The aim is to find, among 11 crystals of space group P2/m, a crystal whose density equals 4.81 g/cm³ to within 0.50 g/cm³. Candidates are evaluated successively by PBEsol calculations with the unnamed code.

The mean atomic mass of each candidate, already known, is listed below.

```
candidate   mean atomic mass (u)
Zn4Te2SeS                     78
ReW6Mo                       173
ZrHfMo2N4                     65
Li2YSbSe4                     68
BeSnPb2Te4                   132
CsSrGa4H4                     50
Ni2CuPdSn4                    95
CsYGa4H4                      50
SrCaMg4Sb4                    71
TaW                          182
CrMoSb4                      106
```

The choice of the next candidate is informed by earlier results for crystals of space group P2/m, in which the density tends to be higher where the mean atomic mass is higher. The initial candidate, CrMoSb4, returns a density of 7.82 g/cm³. This result is too high, so a crystal with a lower mean atomic mass is chosen next: Zn4Te2SeS, with a mean atomic mass of 78 u. It gives 6.59 g/cm³. The value lies above the target. The next candidate, ZrHfMo2N4, has a lower mean atomic mass of 65 u and gives 9.97 g/cm³. Contrary to the rule of thumb, ZrHfMo2N4 moved the result away from the target. Evidently the mean atomic mass does not account for everything, and the search goes on. With the result too high, CsSrGa4H4 is selected for its lower mean atomic mass (50 u). Its calculated value is 4.64 g/cm³. This crystal is therefore the one sought, and the search ends after four runs.